The question is which of 10 crystals that contain silicon has a minimum direct gap of 6.317 eV, within 0.200 eV. Candidates were calculated one after another with AM05 using SIESTA. Prior to these calculations, the structures were relaxed with PBEsol.

Known values of mean atomic mass for the candidates are given in the table.

```
candidate  structure  mean atomic mass (u)
Si3Ge3N8         P-6                    30
Cd2SiSnO6         R3                    47
SiO2        P6_3/mmc                    20
Si3Ge5            Pm                    56
Si2GeN4       P2_1/m                    26
ZrHf2SiO8       Amm2                    50
Mg2HfSiO6         Cc                    35
TiSiO4            P2                    23
SiSnSe4           C2                    77
HfSi2GeO8       Imm2                    36
```

Earlier results for crystals that contain silicon show that those with a higher mean atomic mass mostly have a smaller minimum direct gap. This relation was used to guide the choice of candidates.

The search was begun with HfSi2GeO8, for which 2.512 eV was obtained. A crystal with a lower mean atomic mass was needed after this low value, and TiSiO4, at 23 u, was calculated, giving 3.995 eV. As the value fell short of the target, SiO2, whose mean atomic mass is lower at 20 u, was calculated next and gave 6.262 eV. The search was accordingly concluded, this crystal being the one that was looked for.